## Adjusting the strain along [0001] under uniaxial stress to reach a target Drude plasma energy in CoPtO2 (R-3m)

I looked for the strain along [0001] under uniaxial stress at which CoPtO2 (R-3m) has a Drude plasma energy of 4.395 eV, allowing 0.008 eV either way, using PBEsol in VASP. Only the settings 0, +0.75, +1.5 and +2.25 % can be run, and no values in between.

The first run, at 0 %, gave 4.523 eV. With the extreme setting of the first run giving too high a result, every remaining candidate lay on a single side of it. Of these, +1.5 % was tried next, and the calculation returned 4.419 eV. The direction was right, though the step was too small. A run further on, at +2.25 %, gave 4.377 eV. Neither +1.5 % nor +2.25 % gives a result within the tolerance, although these two settings are neighbours and their results lie on either side of 4.395 eV. Of the two, +2.25 % comes closest with 4.377 eV. Interpolating linearly between them would put 4.395 eV at about +1.93 %.